The task is to find the pressure at which Ga3In2As3P2 (Imm2) has a volume per atom of 23.43 Å³, to within 0.07 Å³. The volume per atom is calculated with PET-OMat-S in UPET. Keep in mind that the crystal can be computed at 0, 1, 2 and 4 GPa only.

A first run is made at 0 GPa, and it gives 24.82 Å³. The value so far is too high. Since pressure lowers the volume per atom, the next setting to try is 1 GPa, which gives 24.41 Å³. The linear estimate from the last two runs is about 3.4 GPa. The closest setting we can use is 4 GPa, and there the result is 23.39 Å³. This meets the target of 23.43 Å³ within the tolerance, and the search ends.